Among 11 crystals that contain tin, the one with a band gap of 3.2 eV, within 0.2 eV, was sought. The band gap was calculated for one candidate at a time with HSEsol in VASP. Before the present calculations, all structures had been relaxed using PBEsol. The candidates are listed below together with their known mean atomic mass.

```
candidate      structure  mean atomic mass (u)
SnO2            P4_2/nmc                  50.2
Sr2TiSnO6           Amm2                  43.8
SnC             wurtzite                  65.4
GeSnO4            I4_1md                  42.6
SnPbTeSe             R3m                 133.1
SnPbBi2O6            R-3                  84.0
Sn3Bi2             Pn-3m                 154.8
TiSn3Te2Se2S4         Cm                  78.8
SrSnO3              Imma                  50.9
Si2SnO6             C222                  30.1
CdCo2SnO6             R3                  44.5
```

For crystals that contain tin, earlier results indicate that the band gap is mostly smaller where the mean atomic mass is higher. This was taken into account when the candidates were chosen.

For TiSn3Te2Se2S4, the first candidate, the calculation gave 0.0 eV. Too low a result led to the choice of a crystal with a lower mean atomic mass, namely Si2SnO6 (30.1 u), which yielded 5.1 eV. By a linear estimate from the two latest results, the target corresponds to a mean atomic mass of about 48.2 u. The closest remaining candidate, SnO2 at 50.2 u, yielded 2.4 eV. A straight line through the last two results indicates a mean atomic mass near 44.2 u. Among those left, CdCo2SnO6 (44.5 u) is nearest and gave 3.2 eV. With this, the sought crystal was found after four runs in total.